### Which of the crystals of space group P3 that contain oxygen has the formation energy we need

The question was which of these 13 crystals of space group P3 that contain oxygen reaches a formation energy of −2.76 eV/atom, give or take 0.08 eV/atom. I worked through them one by one with PBE+U in VASP. From earlier calculations, the volume per atom of each candidate is already known:

```
candidate     volume per atom (Å³)
Na11Mn2Tl3O9                 17.57
Tl14Fe2O9                    23.62
NiI3O9                       15.09
La3Fe5GeO14                  13.52
Na14MnCoO9                   14.62
MnAg2I6O18                   16.68
Na11Li3Co2O9                 13.46
Na14MnFeO9                   15.01
Na11Fe2Ag3O9                 17.44
Eu3Si6N4O9                   13.53
K3Na11Co2O9                  15.90
Sm3Cr5GeO14                  12.89
Mn2Ag14O9                    16.37
```

Earlier results for crystals of space group P3 that contain oxygen show that those with a larger volume per atom mostly have a higher formation energy, so I used that to guide my choice.

The first candidate was Na14MnCoO9. Its formation energy is −1.51 eV/atom. That was too high. I tried Sm3Cr5GeO14 next, with a volume per atom of 12.89 Å³, which is smaller, and found −2.68 eV/atom. Sm3Cr5GeO14 comes out at −2.68 eV/atom, so the search ended there, after two runs in all.